Which of 11 crystals of three elements has a density of states near the Fermi level of 0.56 states/eV per atom, within 0.02 states/eV per atom? The density of states near the Fermi level is calculated with PBE+D4 in VASP 6.6.1, one candidate at a time. Lattice parameters and atomic positions were fixed at the values from a PBEsol relaxation. The following table gives the known mean atomic mass of every candidate.

```
candidate     structure  mean atomic mass (u)
ZnCuS2             P3m1                  48.3
SrCu2N2            P2/m                  48.5
CaAl2Si2          P-3m1                  30.0
Mg2CdAg         Heusler                  67.2
SrZn2Ag          P4/mmm                  81.6
InAgAu     half-Heusler                 139.9
GaInSb2            R-3m                 107.0
MgAl2Cu            Cmcm                  35.5
SrAl2Si2          P-3m1                  39.6
LaGaIn            P-6m2                 107.8
Mg2ZnSi2           P2/c                  34.0
```

Earlier results for crystals of three elements show that those with a higher mean atomic mass mostly have a higher density of states near the Fermi level. This guides the choice of candidates.

1. First, SrAl2Si2 is calculated. Its density of states near the Fermi level is 0.14 states/eV per atom.
2. Too low. Next is LaGaIn, whose mean atomic mass is higher at 107.8 u. Result: 0.55 states/eV per atom.

This is the crystal the search was looking for.